Finding a crystal with a chosen effective hole mass among crystals of space group Imm2

Which of these 8 crystals of space group Imm2 has an effective hole mass of 1.6 mₑ, within 0.1 mₑ? I calculate the effective hole mass one candidate at a time, with WC in SIESTA. Before computing the values, I relaxed the structures with PBEsol.

The band gap of every candidate is already known from earlier calculations. I list them here.

| candidate | band gap (eV) |
|---|---|
| Si2GeSn3N8 | 0.9 |
| YScAlN3 | 0.4 |
| ZnCdHgTe3 | 0.4 |
| YScGaN3 | 0.8 |
| HfSiGeSnO8 | 2.1 |
| Ga5SbAs2P2 | 0.5 |
| YScInN3 | 1.1 |
| Al2Ga3Sb3As2 | 0.3 |

Previous results for crystals of space group Imm2 link band gap and effective hole mass. Those with a larger band gap mostly have a larger effective hole mass, and I choose on that basis.

1. The first calculation, for Al2Ga3Sb3As2, gives 0.1 mₑ.
2. That is below the target. Next is HfSiGeSnO8, with a larger band gap of 2.1 eV. Result: 1.6 mₑ.

This crystal meets the target. Done after two runs.